# Finding the share of Ba replaced by Sr at which BaS (rock salt) reaches a target shear modulus

To find the share of Ba replaced by Sr that brings the shear modulus of BaS (rock salt) to 25.88 GPa (tolerance 0.40 GPa), we ran a series of PBEsol calculations in Quantum ESPRESSO. Within this study, runs can be made at 0, 25, 75 and 100 % and at no other setting.

The first run, at 25 %, gives 27.55 GPa. This is too high. Since one run does not show which direction to take, a second run was made at 100 %, giving 34.65 GPa. At 0 %, the setting closest to the linear estimate of 7 %, the result is 26.08 GPa. No further settings were tried, as this value falls within the tolerance. The search thus required three runs.